Calculations with VASP, using PBE, are performed candidate by candidate in order to find which of 11 crystals of space group P-43m has a transverse speed of sound of 3.524 km/s, within 0.100 km/s.

For each candidate the volume per atom has been computed before, and the results are set out here.

```
candidate    volume per atom (Å³)
Si4GeC3                     12.85
Cd4Te3Se                    34.57
Ge7Sn                       25.40
Hf3TiO8                     10.86
Li4Zn3CdP4                  16.66
In4AsN3                     18.98
Zr4Co4BiSb3                 19.18
B4P3N                       10.21
Y2Mg3As4                    29.35
AlIn3P4                     24.87
AlB3As4                     16.31
```

In earlier results for crystals of space group P-43m, the volumes per atom and transverse speeds of sound have mostly moved in opposite directions, a larger volume per atom usually meaning a lower transverse speed of sound. The selection follows this pattern.

Starting with AlB3As4, one obtains a transverse speed of sound of 4.223 km/s.

Being too high, the result points towards a larger volume per atom. The choice falls on Zr4Co4BiSb3 (19.18 Å³), which gives 2.956 km/s.

Of the candidates not yet calculated, In4AsN3, with a volume per atom of 18.98 Å³, lies nearest to the linear estimate of 17.89 Å³. It gives 2.439 km/s.

Against expectation, In4AsN3 lies further from the target than before, which shows that the volume per atom alone does not decide the outcome. We proceed with the search. Being too low, the result points towards a smaller volume per atom. The choice falls on Li4Zn3CdP4 (16.66 Å³), which gives 3.481 km/s.

This is the crystal that was looked for, and no further candidates need be examined.